The question addressed here is which share of Si replaced by Ge gives RuSi (P2_13) a lattice parameter a of 4.8715 Å, with a tolerance of 0.0080 Å. The answer is obtained from MACE-MPA-0 calculations in MACE 0.3.16. Runs can be carried out at 0, 25, 50, 87.5 and 100 % only.

An initial calculation at 50 % yields 4.8140 Å. As the value is too low and its dependence on the setting is not yet known, the next run is made at 25 %, with the result 4.7693 Å. A linear estimate based on the last two results places the target near 82 %. The run is made at the closest available setting, 87.5 %, and yields 4.8722 Å. As this lies within the tolerance, the search terminates here.